Which of these 13 crystals that contain europium has a bulk modulus of 40 GPa, within 5 GPa? We calculate the bulk modulus for one candidate at a time, using MACE-MPA-0 in MACE.

The table below lists the mean nearest-neighbour distance for each candidate, taken from earlier calculations.

```
candidate,mean nearest-neighbour distance (Å)
SrEuTeSe (R3m),3.17
EuGaRu2As (I4mm),2.61
Eu2TiSnO6 (P4/mmm),2.14
SrEuTi2O6 (P4/mmm),2.13
EuHfSO2 (P4/mmm),2.33
EuYAl6Ru4 (P6/mmm),2.65
EuRh2SiAs (Cmcm),2.56
EuZn2AlPt (Imm2),2.69
EuAl2GaAs (P3m1),2.67
EuZrSO2 (P4/mmm),2.36
NaEuGa6 (P4/mmm),3.02
Eu3CdO4 (Pm-3m),2.51
Eu2MgO3 (Immm),2.31
```

Earlier results for crystals that contain europium show that those with a larger mean nearest-neighbour distance mostly have a lower bulk modulus. We use this to guide our choice. First we calculate EuZrSO2 and get a bulk modulus of 83 GPa. That is too high, so next we try a crystal with a larger mean nearest-neighbour distance: EuZn2AlPt, whose mean nearest-neighbour distance is 2.69 Å. It gives 65 GPa. The linear estimate from the last two results is a mean nearest-neighbour distance of about 3.15 Å. Among those left, SrEuTeSe is nearest at 3.17 Å, and its result is 39 GPa. We have found our crystal, so the search is finished.